### Which of the crystals that contain iodine has the wanted shear modulus

The question is which of 12 crystals that contain iodine has a shear modulus of 4 GPa to within 1 GPa. The shear modulus is obtained candidate by candidate from PET-OMat-S+D3(BJ) calculations in UPET. For reference, the table lists the formation energy of each candidate, taken from earlier calculations.

| candidate | formation energy (eV/atom) |
|---|---|
| SnPbI4 (P2/m) | -0.8875 |
| MgAlSe2I (P2/m) | -0.7591 |
| Sb2SeSI2 (Pmc2_1) | -0.5084 |
| CsTlICl (P4mm) | -1.5176 |
| CsRbCa2I6 (P4/mmm) | -1.8604 |
| LaAsI6 (R3) | -1.1627 |
| KBaI3 (R-3) | -1.9210 |
| Mg2AsI (R3m) | -0.6472 |
| Zn4P2IBr (P3m1) | -0.3776 |
| KBaI3 (Pnma) | -1.9270 |
| Rb2ICl (P4/mmm) | -1.9398 |
| ZrZnI6 (R3) | -1.0661 |

To decide which candidate to try, we rely on earlier results for crystals that contain iodine, in which those with a higher formation energy mostly also have a higher shear modulus.

Beginning with ZrZnI6, we find a shear modulus of 8 GPa. That is too high, so the next candidate should have a lower formation energy: CsTlICl, with -1.5176 eV/atom, which gives 3 GPa. This crystal satisfies the target of 4 GPa, which ends the search.